Which of 13 point defects in crystals that contain sulfur has a change in volume per atom of 2.44 %, within 0.30 %? We calculate the change in volume per atom for one candidate at a time, with PBE+D3(BJ) in VASP 6.6.1. Earlier calculations give the distance to the site's neighbours of each candidate. The table lists them.

```
candidate,crystal structure,defect,mean distance to neighbours (Å)
Mo2Se3S,P3m1,"V-doped, cell of 24 atoms",2.4716
GaInSeS,P-6m2,"N-doped, cell of 32 atoms",1.9727
TiMoTeS3,P3m1,8.33% Sb,2.7386
Pt5Te2Se3S5,Cm,10% Bi,2.8475
ZrWS4,P-6m2,"In-doped, cell of 24 atoms",2.6034
Sn4Se3S5,P3m1,8.33% Bi,2.8337
Ti2Se3S,P3m1,"W-doped, cell of 24 atoms",2.5357
In4Te2SeS,P3m1,"P-doped, −1% biaxial strain in the (0001) plane, cell of 32 atoms",2.5188
Sn2SeS3,P3m1,"V-doped, cell of 24 atoms",2.4736
TaMoSeS3,P3m1,"Sb-doped, cell of 24 atoms",2.5782
W3MoSe3S5,Cm,20% P,2.4284
Pt2Se3S,P3m1,"Cl-doped, cell of 24 atoms",2.5929
WMoS4,P-6m2,"In-doped, +3% biaxial strain in the (0001) plane, cell of 24 atoms",2.5489
```

For point defects in crystals that contain sulfur, earlier results link the two properties: when the distance to the site's neighbours is larger, the change in volume per atom is mostly larger. We choose candidates with this in mind.

1. First we calculate W3MoSe3S5 with 20% P. We get -1.12 %.
2. The value falls short. We choose TiMoTeS3 with 8.33% Sb, whose distance to the site's neighbours of 2.7386 Å is larger. The calculation yields 2.25 %.

This crystal meets the target. No further calculation is needed.